## Locating a crystal with a chosen effective electron mass among crystals that contain caesium

This protocol describes a search through 11 crystals that contain caesium for an effective electron mass of 0.20 mₑ, within 0.02 mₑ. The candidates are calculated one by one with VASP 6.6.1 at the LAK level. The crystal structures had been relaxed with r2SCAN before these calculations. Previous calculations provide the minimum direct gap of all candidates, and we summarise them in the table that follows.

```
candidate   structure  minimum direct gap (eV)
CsSnI3         P4/mbm                     0.69
CsCuCl2        P4/nmm                     2.28
CsGeI3         P4/mbm                     0.53
CsAuC2N2          R-3                     3.66
CsPbI3         P4/mbm                     2.01
CsScTl2F6        I4/m                     4.54
CsYSe2           R-3m                     3.03
Cs2AgSbBr6      Fm-3m                     2.40
CsScSe2          R-3m                     2.50
CsLaSe2          R-3m                     2.90
CsRb2ScF6        I4/m                     6.79
```

To guide the choice, we rely on a trend seen in earlier results for crystals that contain caesium: where the minimum direct gap is larger, the effective electron mass is mostly larger as well.

1. We start with CsLaSe2 and obtain an effective electron mass of 0.56 mₑ.
2. We are above the target and go to a smaller minimum direct gap: the calculation for CsGeI3, with a minimum direct gap of 0.53 eV, yields 0.10 mₑ.
3. Linear estimate from the last two points: a minimum direct gap of about 1.05 eV. The closest remaining candidate is CsSnI3, at 0.69 eV, and it yields 0.13 mₑ.
4. Since we are below the target, we move to a larger minimum direct gap. CsPbI3, at 2.01 eV, gives 0.21 mₑ.

This crystal is therefore the one we were looking for, and the search ends after four runs.